We look for the pressure that brings the density of Ti3GeC2 (P6_3/mmc) to 5.40 g/cm³, within 0.01 g/cm³, using PET-OMat-S calculations in UPET. We can compute the crystal only at 0, 1.5, 3 and 4.5 GPa.

We start at 0 GPa and obtain 5.36 g/cm³.

So far the result is too low, and physics points the way: pressure raises the density. The search therefore tries 1.5 GPa and obtains 5.40 g/cm³. That meets the target of 5.40 g/cm³ within the tolerance, so no further runs are needed.